## Which biaxial strain in the (0001) plane gives the wanted mean nearest-neighbour distance for WN (WC type)

The mean nearest-neighbour distance of WN (WC type) should come to 2.1811 Å, within 0.0009 Å. The question is which biaxial strain in the (0001) plane achieves this. Runs with PET-MAD-S 1.6 in UPET are used to find out. Only -1.2, 0, +1.2 and +2.4 % can be used. Other settings are not available for runs.

First run: at +2.4 %, the value is 2.1995 Å. The value so far is too high. It is known that stretching a crystal usually moves its atoms apart. The next setting is therefore 0 %. It gives 2.1872 Å. The last two runs suggest, on a straight line, a setting of about -1.2 %. The nearest available one is -1.2 %. At -1.2 %, the value is 2.1812 Å. With 2.1812 Å at -1.2 %, the target of 2.1811 Å is reached. That took three runs.